## Tuning the density of BaCd (CsCl type) by share of Cd replaced by Zn

The question is which share of Cd replaced by Zn brings the density of BaCd (CsCl type) to 5.92 g/cm³, within 0.03 g/cm³. Each run uses LDA in Quantum ESPRESSO. Runs can be made at 0, 33.3, 66.7 and 100 % and at no other settings.

Starting at 100 % gives 5.59 g/cm³. The first run sat at the edge of the settings and fell short. Only one side is left to try. 33.3 % comes next and yields 5.93 g/cm³.

The result lies within tolerance, and the search is complete after two runs. By interpolation, about 35.3 % would give exactly 5.92 g/cm³.